## A crystal with a chosen volume per atom from among crystals of space group P4/mbm

We search 12 crystals of space group P4/mbm for one with a volume per atom of 10.3 Å³ (to within 0.4 Å³), calculating candidates one by one with PBEsol in GPAW 26.7.0. The table below gives the known mean atomic mass of every candidate.

\begin{tabular}{lr}
\hline
candidate & mean atomic mass (u) \\
\hline
Y2Pd2Pb & 119.6 \\
Nb3Ga2 & 83.6 \\
K3SiH7 & 13.9 \\
Lu2AgGe2 & 120.6 \\
Na3SiH7 & 9.5 \\
Li2Sn5 & 86.8 \\
K3SiBr7 & 64.1 \\
Sr2HfTiO6 & 49.8 \\
K3SiF7 & 25.3 \\
SrTiO3 & 36.7 \\
Lu2InPd2 & 135.5 \\
Rb3SiH7 & 26.5 \\
\hline
\end{tabular}

For crystals of space group P4/mbm, earlier results suggest that the volume per atom is mostly larger where the mean atomic mass is higher, and the search follows this trend.

The first candidate is K3SiF7, with a volume per atom of 14.7 Å³. To bring the value down, the search moves to a lower mean atomic mass and takes Na3SiH7 (9.5 u), which gives 10.2 Å³. This is the crystal we were after, which completes the search.